For NbN (NiAs type), we look for the strain along [0001] under uniaxial stress at which the density comes to 8.286 g/cm³, allowing 0.007 g/cm³ either way. We use optB88-vdW in CP2K for each calculation. One practical point before we go on: calculations can be done only at -1, 0, +1 and +2 %.

At 0 %, the first calculation gives 8.236 g/cm³.

The current result is too low. We can use what we know, namely that stretching a crystal usually lowers its density, to pick −1 % as the next setting. It gives 8.284 g/cm³. The run at −1 % gives 8.284 g/cm³, which meets the target. We can stop here, after two runs.